Picking out one of the crystals of space group P4/mmm that contain cobalt by its Young's modulus

Out of 11 crystals of space group P4/mmm that contain cobalt, which one has a Young's modulus of 212.06 GPa within 4.00 GPa? Candidates are calculated one at a time with MEAM in LAMMPS 22 Jul 2025 to answer this.

From earlier calculations, the mean nearest-neighbour distance of each candidate is already known:

```
candidate,mean nearest-neighbour distance (Å)
Mn2FeCo,2.4627
MnFeCo6,2.5010
Fe9Co5Ni2,2.4613
Fe8Co7Ni,2.4715
Fe7Co4Ni3,2.4627
CoNi,2.4971
Mn4FeCo3,2.4507
Fe4Co3Ni,2.4675
FeCoNi6,2.4937
MnFe6Co,2.4751
CoCu,2.5341
```

Earlier results for crystals of space group P4/mmm that contain cobalt show that those with a larger mean nearest-neighbour distance mostly have a higher Young's modulus, which helps guide the choice of the next candidate.

The search begins with FeCoNi6, for which the Young's modulus is 236.61 GPa. That is too high, so the next candidate should have a mean nearest-neighbour distance that is smaller: MnFe6Co, with 2.4751 Å. It gives 211.72 GPa. Since this meets the target value 212.06 GPa, the search is finished.